## Finding the biaxial strain in the (001) plane that sets the volume per atom of TiO2 (C2/m)

Worked exercise: using Buckingham in LAMMPS, determine the biaxial strain in the (001) plane for which the volume per atom of TiO2 (C2/m) equals 12.062 Å³ to within 0.030 Å³. The settings at which a run can be made are -1.6, -0.8, 0, +0.8 and +1.6 %, and none besides.

A first calculation at 0 % yields 11.936 Å³. Our value is too low at this stage. Since stretching a crystal usually gives it more volume, the next setting to try is +1.6 %, and it gives 12.229 Å³. The straight line through the last pair of points crosses the target at about +0.69 %, so the next run is at +0.8 %, the nearest setting. It yields 12.081 Å³. This is within the tolerance, so the search stops here.